**Screening crystals that contain antimony for a given estimated Vickers hardness**

This section describes how I searched 15 crystals that contain antimony for an estimated Vickers hardness of 17.3 GPa (within 0.1 GPa), computing the estimated Vickers hardness for each candidate in turn with PBEsol in the unnamed code. The table below gives the volume per atom of every candidate, taken from earlier calculations.

```
candidate      structure  volume per atom (Å³)
Ga4SbAs2P           P3m1                23.397
GaInSbAs             R3m                28.365
Al3Ga2InSb6         P3m1                29.827
Al4GaSb5             R3m                29.056
Al3In3SbAs3P2       P31m                25.384
InB2SbP2            P3m1                17.889
In4SbAs2P           P3m1                28.987
Ga7InSb8           F-43m                29.337
Al2Ga2SbAs2P          P2                23.535
Ga4BSb2As3           R3m                22.817
Ga5SbAsP3            R3m                22.200
InAlSb2             P3m1                31.801
In6Sb3As2P          P3m1                30.839
B3SbAsP             P3m1                14.258
Al3SbAsP              Cm                23.878
```

Among crystals that contain antimony, a larger volume per atom has mostly gone with a lower estimated Vickers hardness in earlier results, and I chose candidates accordingly. The first candidate is Ga4BSb2As3, whose estimated Vickers hardness comes out as 6.2 GPa. Since the result falls short of the target, the next candidate has a smaller volume per atom. I took B3SbAsP (14.258 Å³) and obtained 17.3 GPa. The search therefore ends here, with this crystal as the one sought.